## Determination of the biaxial strain in its plane at which ReMoS4 (single layer) reaches a target mean nearest-neighbour distance

The question is at which biaxial strain in its plane the mean nearest-neighbour distance of ReMoS4 (single layer) equals 2.3811 Å, to within 0.0020 Å. It is answered by r2SCAN calculations carried out in VASP 6.6.1. Runs are available only at the following settings: 0, +1.5, +3 and +6 %.

Starting at +1.5 %, the result is 2.3845 Å. As stretching a crystal usually moves its atoms apart, a value that is too high indicates on which side to continue. The next run uses 0 % and yields 2.3800 Å. This value lies within the tolerance around the target of 2.3811 Å, so the search stops here. An interpolated estimate for reaching exactly 2.3811 Å is +0.37 %.